# ZnS (R3m): finding the biaxial strain in the (0001) plane that gives the wanted mean nearest-neighbour distance

Target: a mean nearest-neighbour distance of 2.323 Å for ZnS (R3m), within 0.001 Å. To get there, the biaxial strain in the (0001) plane is changed and each run is calculated in the unnamed code with PBEsol. Runs can be done only at -0.8, 0, +0.8 and +1.6 %.

The first setting tried is 0 %, which gives 2.319 Å.

Stretching a crystal usually moves its atoms apart. With the value too low, that points to +1.6 % as the next setting. Result: 2.328 Å.

On a linear estimate the target lies at about +0.71 %. The closest setting that can be run is +0.8 %: 2.325 Å.

Result: no setting found. The target, 2.323 Å, lies between what 0 % and +0.8 % give. These two are neighbours and both fall outside the tolerance. Of the two, +0.8 % is closer, at 2.325 Å. A linear estimate places the target near +0.53 %.